The task is to find, among 11 crystals of space group P-4m2, a crystal with an elastic constant C13 of 32.2 GPa, give or take 5.0 GPa. Calculations with SevenNet-l3i5, carried out in SevenNet 0.13.0, are made for one candidate after another. The table below lists, for each candidate, the volume per atom obtained in earlier calculations.

```
candidate   volume per atom (Å³)
TaSiC2                      12.4
Rb3K3Au2O2                  32.8
TiAlAs2                     24.3
Al2SbP                      25.4
Ga4BiSb3                    30.5
TiAlP2                      21.6
TiAlSb2                     30.9
Gd2MnFeSi2                  18.3
Ge3Pb                       28.3
TiAlN2                      11.5
GaTlSb2                     34.4
```

For crystals of space group P-4m2, earlier results suggest that the volume per atom and the elastic constant C13 tend to move in opposite directions: a larger volume per atom mostly comes with a lower elastic constant C13. This guides the choice of candidates.

1. Our first calculation is for TiAlN2, and it returns an elastic constant C13 of 172.0 GPa.
2. Because the last value is too high, the next candidate should have a larger volume per atom. TiAlSb2, at 30.9 Å³, is chosen and yields 49.1 GPa.
3. If the last two results are joined by a straight line, the target falls at a volume per atom of about 33.6 Å³. The nearest candidate still available is GaTlSb2, at 34.4 Å³, with a result of 30.0 GPa.

This is within the tolerance around the target of 32.2 GPa, so the crystal sought has been found.